For ZrMoO5 (I4mm), we looked for the pressure at which the density was 4.257 g/cm³, give or take 0.050 g/cm³. We ran PBEsol in VASP at one setting after another. We restricted ourselves to 0, 4, 8 and 12 GPa, because no calculations could be carried out at any other setting.

Our first run was at 0 GPa. It gave 3.281 g/cm³. We were too low at this stage. Since pressure raises the density, we moved to 4 GPa, on the side that should correct this. That run gave 3.385 g/cm³.

Still short of the target, we kept going in the same direction to 12 GPa. The result was 4.231 g/cm³. That was close enough, and the search ended here.